We have been determining, by calculation with PBE+D3(BJ) in GPAW 26.7.0, which biaxial strain in the (001) plane gives ZrTiTe2Se2 (P2/m) a density of 6.37 g/cm³ to within 0.01 g/cm³. Our runs are restricted to -2.4, -1.6, -0.8 and 0 %, which means any answer must come from among these points.

At 0 %, the first calculation returned 6.21 g/cm³.
Since stretching a crystal usually lowers its density, and the value found so far was too low, the search shifted to −1.6 %, where the result was 6.37 g/cm³.
That is close enough to the target of 6.37 g/cm³, and no further runs were needed.